### Searching films with (010) faces for a given ionisation energy

Which of 14 films with (010) faces has an ionisation energy of 7.39 eV, within 0.10 eV? The ionisation energy is calculated with PBE in GPAW 26.7.0, one candidate at a time.

The table below gives the band gap of every candidate, taken from earlier calculations.

| candidate | crystal structure | film | band gap (eV) |
|---|---|---|---|
| Sn2TeS3(010) | Imm2 | 8.0 Å | 0.504 |
| Ga4TeSe5(010) | – | 12 Å, Te at the surface | 1.175 |
| In3AsP2(010) | Imm2 | 19.2 Å | 0.573 |
| Ge5Te3SeS(010) | Cm | 6.2 Å | 0.730 |
| ZrHfO4(010) | P2_1/c | 9.8 Å | 4.053 |
| Zn4TeSeS2(010) | Cm | 8.1 Å | 2.031 |
| SiGe(010) | Amm2 | 9.9 Å, H-capped | 1.007 |
| CaV2O6(010) | C2/m | 5.5 Å | 2.760 |
| Na2Te(010) | Pnma | 4.8 Å | 1.753 |
| GaAlSb2(010) | Cm | 4.4 Å | 1.179 |
| CuAsS(010) | Pnma | 3.8 Å | 0.000 |
| Ge2SnTe2S(010) | Cm | 8.4 Å | 0.798 |
| HfTiO4(010) | P2_1/m | 3.6 Å | 3.780 |
| Zn2Hg3Te4Se(010) | Cm | 4.5 Å | 1.571 |

For films with (010) faces, earlier results indicate that a larger band gap mostly goes with a higher ionisation energy. The search uses this relation.

The calculation for CuAsS(010), the first candidate, gives an ionisation energy of 5.04 eV. A candidate with a larger band gap should bring the value up. The next one is Zn4TeSeS2(010), whose band gap is 2.031 eV, and it gives 5.72 eV. Since the value falls short of the target, we turn to a crystal with a larger band gap, HfTiO4(010) (3.780 eV). Its result is 7.80 eV. This is too high, so a crystal with a smaller band gap is taken next: CaV2O6(010), with 2.760 eV. It gives 7.45 eV. After four runs, CaV2O6(010) is found to meet the target with 7.45 eV.